We search 15 crystals of space group I4_1md for one whose density equals 8.6 g/cm³ within 0.4 g/cm³. Each candidate in turn gets a calculation with PBEsol in GPAW 26.7.0.

For every candidate, we already know the mean atomic mass, listed here:

```
candidate,mean atomic mass (u)
NbS,62
HfSiO4,45
MoAs,85
SnSeS,77
CeAlSi,65
TaS,107
WAs,129
NbNO,41
Al2S3,30
SnSiO4,35
In2Te3,122
B2TeS2,43
PtH4,40
SiCO4,17
TiMoN,53
```

Among crystals of space group I4_1md, a higher mean atomic mass mostly goes with a higher density, as earlier results show. The search uses this to choose its candidates. We begin with TaS and obtain 11.8 g/cm³. This is too high, so the next candidate has a lower mean atomic mass: SnSeS, with 77 u. It gives 5.2 g/cm³. A linear estimate from the last two results points to a mean atomic mass near 92 u. The closest remaining candidate is MoAs (85 u), which yields 8.9 g/cm³. The crystal thus fulfils the condition, and the search ends after three runs.